Here is our question. At which pressure does the density of In3Ni2Pd (Cmmm) reach 9.019 g/cm³, within 0.040 g/cm³? We answer it with PET-OMAD-S calculations in UPET. Only the following settings can be chosen for a run: 0, 3, 6 and 12 GPa.

At 0 GPa, the first calculation yields 8.791 g/cm³.

The current value is too low. Here the physics helps, since pressure raises the density. The next setting is therefore 6 GPa. It gives 9.220 g/cm³.

From the last two runs, a linear estimate gives about 3.2 GPa. The nearest available setting is 3 GPa. It yields 9.014 g/cm³.

This result is within the tolerance. No more runs are needed.